The question addressed was which of 11 crystals of space group Cm attains a shear modulus of 96 GPa, within 3 GPa. The shear modulus was calculated successively for single candidates, using PET-MAD-S 1.6 with UPET.

Values of volume per atom from earlier calculations are collected below for all candidates.

| candidate | volume per atom (Å³) |
|---|---|
| Nb3W3C5 | 11.439 |
| Mg10TeSe8S | 26.638 |
| Al12SbAs8P3 | 22.800 |
| TaNb3As2P2 | 16.720 |
| Al5Sb2As3 | 25.422 |
| Ge4Sb2IBr | 27.860 |
| Si7Ge2Sn3C2 | 19.886 |
| Mg3Zn5Te8 | 30.398 |
| AlGa3In2Sb6 | 31.005 |
| Cd3Hg2Te4S | 33.206 |
| Hg4TeS3 | 28.306 |

The selection is guided by earlier results for crystals of space group Cm, in which a larger volume per atom mostly went with a lower shear modulus. Ge4Sb2IBr was calculated first, yielding a shear modulus of 17 GPa. A result below the target was obtained, so TaNb3As2P2 was selected, having a smaller volume per atom of 16.720 Å³. The calculation gave 97 GPa. The target of 96 GPa is thus met within the tolerance, and the search is concluded after two runs.